Goal: the strain along [001] under uniaxial stress that brings the density of SrTi2PbO6 (Imm2) to 6.436 g/cm³, within 0.010 g/cm³. Each run is a calculation with MACE-MPA-0 in MACE 0.3.16. Runs are possible only at the following settings: -1.5, 0, +1.5 and +3 %.

Starting at 0 %, the calculation gives 6.374 g/cm³.

The value so far is too low. Since stretching a crystal usually lowers its density, the next run moves to -1.5 %, which gives 6.438 g/cm³.

This meets the target of 6.436 g/cm³ within the tolerance, which ends the search.